This experiment determines, with PBEsol in the unnamed code, the biaxial strain in the plane normal to [001] at which CuAu (P4/mmm) has a shortest interatomic distance within 0.001 Å of 2.686 Å. No setting other than -3, -2.5, -2, -1.5, -1, -0.5, 0, +0.5, +1, +1.5, +2, +2.5 and +3 % can be used in the runs.

The first run is made at 0 % and gives 2.680 Å. This is too low. As the direction is not yet known, a second run is made at +1.5 %, giving 2.670 Å. On a linear estimate the target lies at about -0.90 %. Of the settings available, -1 % is nearest. It gives 2.686 Å. With this result inside the tolerance, the search is concluded.

For reference, the complete set of runs is given below in the order of execution.

| strain (%) | shortest distance (Å) |
|---|---|
| 0 | 2.680 |
| 1.5 | 2.670 |
| -1 | 2.686 |